At which strain along [110] under uniaxial stress does BN (zinc blende) reach a lattice thermal conductivity at 300 K of 797 W/(m K), within 8 W/(m K)? PET-OMat-S calculations in UPET answer this. Only the settings -2.4, -1.2, 0, +1.2 and +2.4 % are available for runs.

First, at +1.2 %, the result is 722 W/(m K). The value falls short of the target. A second run at 0 %, to find the direction, gives 759 W/(m K).

A straight line through the last two runs reaches the target near -1.2 %. The nearest available setting, -1.2 %, gives 800 W/(m K). The result is close enough to 797 W/(m K), so the search is complete after three runs.